**Screening crystals that contain cadmium by band gap**

Which of 17 crystals that contain cadmium has a band gap of 1.11 eV, within 0.07 eV? To answer this, we calculated the band gap of the candidates one at a time, with r2SCAN in VASP. Earlier calculations have already given the formation energy for every candidate, and these values are collected in the following table.

```
candidate,structure,formation energy (eV/atom)
Zn3Cd2Se4S,R3m,-0.80
Cd2AsCl,P-6m2,-0.40
CdSiSbN,P3m1,0.02
HfCd2Cu4SnS8,Amm2,-0.72
Zn2Cd2SnTe5,Cc,-0.42
Cd4Te3Se,Amm2,-0.60
TiCdN2,I-42d,-0.89
Cd7Sb,P4/mmm,0.07
GaCdS2Cl,P2/m,-0.70
ZnCd5Te6,C2/m,-0.37
TiCd2SiO6,Fm-3m,-2.29
Mg3CdO4,Pm-3m,-2.44
ZrCd3,Cu3Au type,-0.13
TiCdN2,P3m1,-0.77
Zn5Cd3O8,Pm,-1.43
Ga2CdGeAs4,I-42m,-0.29
MnCd3Se4,Pmm2,-0.80
```

For crystals that contain cadmium, previous results indicate that the band gap tends to be smaller where the formation energy is higher, and the choice of the next candidate followed this trend.

A first calculation, for MnCd3Se4, yielded a band gap of 1.21 eV. With the value above the target, we moved to GaCdS2Cl, whose formation energy of −0.70 eV/atom is higher, and found 1.15 eV. With this result the sought crystal had been found, and no further candidates were examined.